The aim here is to find the share of As replaced by P that gives InAs (zinc blende) a volume per atom of 27.8 Å³, within 0.1 Å³. I ran the calculations with r2SCAN in the unnamed plane-wave code. The available settings are 0, 25, 50, 75 and 100 %. No runs are possible between or beyond these values.

The first run, at 100 %, gave 25.8 Å³.

The first run, made at the limit of the available settings, produced a value that was too low. All remaining candidates therefore lay on one side of it, and of these I took 50 %, which gave 27.1 Å³.

The last two runs put the target at about 23 % on a straight line. At 25 %, the nearest available setting, I got 27.8 Å³.

Since this lies within the tolerance, no further runs were needed. The search took three runs in total.

I collect all the runs from this section in the following table, in the order in which they were made.

| share replaced (%) | volume per atom (Å³) |
|---|---|
| 100 | 25.8 |
| 50 | 27.1 |
| 25 | 27.8 |